Goal: a density of 5.736 g/cm³ (tolerance 0.030 g/cm³) for Ge8Te3Se2S3 (C2/m), by adjusting the pressure. Method: PBE in GPAW. Calculations can be carried out at 0, 1.5, 3, 4.5 and 6 GPa and at no other setting.

I started at 0 GPa and obtained 5.367 g/cm³. At this point the result is too low. I know that pressure raises the density, so the next setting to try is 3 GPa. It gave 5.730 g/cm³. The result lies within the tolerance of the target, so no further runs are needed.